The goal is an in-plane stress of 0.56 GPa for LaMg (CsCl type), give or take 0.08 GPa. The question is what biaxial strain in the (110) plane gets there. We use PBEsol calculations in CP2K 2026.2 to find out. Runs were possible at a fixed set of settings only. These were -1, -0.5, +0.5 and +1 %.

The first run is at −0.5 %. It gives −0.42 GPa. It is known that more stretching needs more tensile stress. With the value too low, the search turns to +0.5 %. The result there is 0.40 GPa.

The change helped but fell short. A run further along, at +1 %, gives 0.79 GPa. No setting hits the target. +0.5 % and +1 % sit next to each other, and their results bracket 0.56 GPa. Both miss by more than the tolerance allows. +0.5 % comes closest, at 0.40 GPa. Drawing a straight line between them puts the target near +0.71 %.